Picking from crystals that contain carbon the crystal closest to a target elastic constant C44

Target: an elastic constant C44 of 96 GPa, give or take 6 GPa. Candidates: 11 crystals that contain carbon. Method: MACE-MPA-0 in MACE 0.3.16, one crystal per run. Earlier calculations give the volume per atom for each candidate, as follows.

| candidate | structure | volume per atom (Å³) |
|---|---|---|
| TaMoC2 | P-3m1 | 11.1 |
| Ti2AsC | R-3m | 13.3 |
| Si4GeC5 | P3m1 | 10.9 |
| Si3GeC2 | I-4m2 | 13.3 |
| Hf2TaNbC4 | P4/mmm | 11.9 |
| Hf2V2WC5 | R-3m | 10.6 |
| Hf4Al3C6 | P6_3/mmc | 12.1 |
| Zr2WC3 | I4/mmm | 12.1 |
| Si5SnC6 | R3 | 11.4 |
| Si4GeC5 | I-4 | 10.9 |
| Al6P2C3 | R-3m | 14.4 |

For crystals that contain carbon, earlier results point one way: a larger volume per atom mostly comes with a lower elastic constant C44. The choice of candidate follows this.

1. First candidate: Si4GeC5 (I-4). Its elastic constant C44 comes out at 213 GPa.
2. The result is above the target, so we move to a larger volume per atom. Ti2AsC has 13.3 Å³ and gives 94 GPa.

So this is the crystal we were looking for.